### Search among crystals that contain selenium for a given band gap

Question: which of the 10 crystals that contain selenium has a band gap of 0.9 eV, within 0.1 eV? The band gap is calculated with LDA (VWN) in FLEUR MaX-R8.1, one candidate at a time. All structures were first relaxed with r2SCAN. The table gives the known mean atomic mass of each candidate.

```json
[
  {"candidate": "Pb4Te2SeS", "structure": "Pmm2", "mean atomic mass (u)": 149.4},
  {"candidate": "Zn5TeSeS3", "structure": "Imm2", "mean atomic mass (u)": 63.0},
  {"candidate": "BaSe3", "structure": "P-42_1m", "mean atomic mass (u)": 93.6},
  {"candidate": "Zr4SeC2S", "structure": "P-3m1", "mean atomic mass (u)": 62.5},
  {"candidate": "Mg2ZnCdSeS3", "structure": "Cm", "mean atomic mass (u)": 50.2},
  {"candidate": "Ag4TeSe5", "structure": "I4/m", "mean atomic mass (u)": 95.4},
  {"candidate": "ZnSe", "structure": "rock salt", "mean atomic mass (u)": 72.2},
  {"candidate": "Pd4Se", "structure": "P-42_1c", "mean atomic mass (u)": 100.9},
  {"candidate": "K2Se", "structure": "antifluorite", "mean atomic mass (u)": 52.4},
  {"candidate": "CaCo2Se4", "structure": "spinel", "mean atomic mass (u)": 67.7}
]
```

In earlier results for crystals that contain selenium, the band gap is mostly smaller where the mean atomic mass is higher. This is used to select among the candidates.

First candidate: Pd4Se, with a band gap of 0.0 eV.

Too low. Next candidate, lower in mean atomic mass: Zn5TeSeS3 (63.0 u), with 0.9 eV.

The result matches the target 0.9 eV, so this is the crystal looked for. The search stops after two runs.